This search goes through 12 crystals of space group Pm-3n to find a volume per atom of 18.84 Å³ within 0.20 Å³. The calculations use PET-OMat-S in UPET, one candidate at a time.

For all candidates, the mean atomic mass is known in advance, as listed below.

```
candidate  mean atomic mass (u)
W                        183.84
Nb3Au                    118.92
Nb3Sb                    100.12
Ta                       180.95
Ta3Au                    184.95
Ti3Ir                     83.96
Ta3Sb                    166.15
PtMo3                    120.73
V3Pd                      64.81
LiTa3                    137.45
VGe3                      67.21
V3Au                      87.45
```

Among crystals of space group Pm-3n, a higher mean atomic mass mostly goes with a larger volume per atom. This is known from earlier results. We use it to choose the next candidate.

Candidate 1 is Ti3Ir. Its volume per atom is 15.75 Å³. This result is too low, so the next candidate should have a higher mean atomic mass. It is Ta3Sb, with a mean atomic mass of 166.15 u, and gives 18.73 Å³. This value is within the tolerance. The search ends with this crystal, after two runs.